Finding the strain along [1-100] under uniaxial stress that gives YGaIn2O6 (R3) a chosen band gap

The question here is at which strain along [1-100] under uniaxial stress the band gap of YGaIn2O6 (R3) reaches 3.41 eV, to within 0.01 eV. We answer it with HSE06 calculations in the unnamed plane-wave code. Keep in mind that a different method, PBE, was used to relax the crystal structures before these calculations were done. Runs were not possible at arbitrary settings. We could use -2, -1, 0, +1 and +2 % and no others.

Our first calculation is at 0 %. The result is 3.50 eV.

The result lies above the target, but from a single run the right direction is unknown. A run at -2 % gives 3.53 eV.

Since the result moved further from the target, we switch to the other side and run at +2 %, which yields 3.41 eV.

This meets the target within the tolerance, and the search stops here. All together, three runs were made.